**Finding the biaxial strain in the (010) plane at which MgPb2Se2S (Immm) reaches a target density**

This section asks which biaxial strain in the (010) plane gives MgPb2Se2S (Immm) a density of 6.49 g/cm³, within 0.02 g/cm³, and answers it with MACE-MPA-0 calculations in MACE. Calculations can be done at 0, +1, +2 and +3 % and at no other setting.

The search begins at 0 %, with a result of 6.59 g/cm³. It is known that stretching a crystal usually lowers its density. With the current value too high, the search continues at +1 %, which yields 6.48 g/cm³. With this value the target of 6.49 g/cm³ is met, and no further run is needed.